Screening crystals that contain oxygen by Debye temperature

Calculations with SevenNet-0+D3(BJ) in SevenNet, made for one candidate at a time, are to find which of 12 crystals that contain oxygen has a Debye temperature of 623.0 K, within 10.0 K.

The table below lists the volume per atom of each candidate, taken from calculations made earlier.

```
candidate  structure  volume per atom (Å³)
NaSn2BiO6     P4/mmm                 13.31
KLaSn2O6        Amm2                 13.58
LiTa2AuO6         R3                 11.70
NbTlO4          P2/c                 12.93
Sr2CdTeO6       C2/m                 13.96
ScTaGe2O8      I-4m2                 11.38
SiGeSn2O8       Pmmm                 10.65
Mg2TiSiO6         R3                  9.54
KLaSn2O6      P4/mmm                 13.57
Li2SiGeO5         Cc                 12.01
LiTa2CuO6        R-3                 10.92
Mg2ZrSiO6         R3                 10.06
```

Earlier results for crystals that contain oxygen show that those with a larger volume per atom mostly have a lower Debye temperature. This relation guides the choice among the candidates.

The first candidate is KLaSn2O6 (P4/mmm), whose Debye temperature comes out as 482.2 K. This is too low, so a crystal with a smaller volume per atom comes next: Li2SiGeO5, with a volume per atom of 12.01 Å³. It gives 513.1 K. Too low a result calls for a smaller volume per atom. The choice falls on SiGeSn2O8, whose volume per atom is 10.65 Å³, and it gives 623.0 K. This crystal meets the target, and the search ends after three runs.